**Which of the crystals of space group Imm2 has the wanted Debye temperature**

The question is which of 9 crystals of space group Imm2 has a Debye temperature of 193 K, within 10 K. We calculate the Debye temperature with PET-OMAD-S in UPET 0.3.1, one candidate at a time. We can start from what earlier calculations tell us, namely the volume per atom of each candidate:

| candidate | volume per atom (Å³) |
|---|---|
| AlCuPt | 13.4 |
| AlB4Sb3As2 | 17.8 |
| Zr8Te3SeN8 | 16.0 |
| B3SbAs2 | 14.9 |
| W4Si7Ge | 13.6 |
| Ti2RuMoN2 | 11.4 |
| Cd5TeSe2S2 | 27.8 |
| TiRuMo2C2 | 11.9 |
| Al5Sb3As2 | 26.5 |

Among crystals of space group Imm2, a larger volume per atom has mostly gone with a lower Debye temperature in earlier results, so we can use the volume per atom as a guide.

1. First we calculate AlCuPt. The result is 320 K.
2. The result is above the target, so we pick a crystal with a larger volume per atom, namely AlB4Sb3As2 at 17.8 Å³, and get 423 K.
3. The rule of thumb doesn't hold for AlB4Sb3As2: the result got further from the target, so other things matter besides the volume per atom. We're over the target, so the next candidate should have a larger volume per atom. Cd5TeSe2S2 has 27.8 Å³, and it comes out at 187 K.

That is within the tolerance, so this crystal is the one we were looking for, found after three runs.